Among 12 crystals of space group Cm, one with a density of 4.21 g/cm³ is sought. The tolerance is 0.10 g/cm³. Candidates are calculated one after the other with PBEsol in GPAW. Each candidate's mean atomic mass is given in the following table.

| candidate | mean atomic mass (u) |
|---|---|
| InCo2Cu | 74.06 |
| K3Na3Au6As4 | 104.24 |
| AlIn2AsP2 | 65.58 |
| Mg2GeSnO6 | 33.59 |
| MgZn2Al3Sb3Te3 | 82.01 |
| Al2B3As4P | 41.71 |
| Al6SbAs3P2 | 47.53 |
| Zr4Si5Ge3 | 60.27 |
| AlGa4As5 | 68.05 |
| Ge2SnS3 | 60.02 |
| Ca2Si2As3Br3 | 60.08 |
| YAl3B2N6 | 22.96 |

The candidates are crystals of space group Cm. For such crystals of space group Cm, earlier results link a higher mean atomic mass with a higher density in most cases. The choice relies on this link.

A first calculation for Zr4Si5Ge3 gives 5.94 g/cm³.

The result is too high. Next comes Al2B3As4P, with a lower mean atomic mass of 41.71 u. Its value is 4.20 g/cm³.

This is the crystal sought. The search is complete.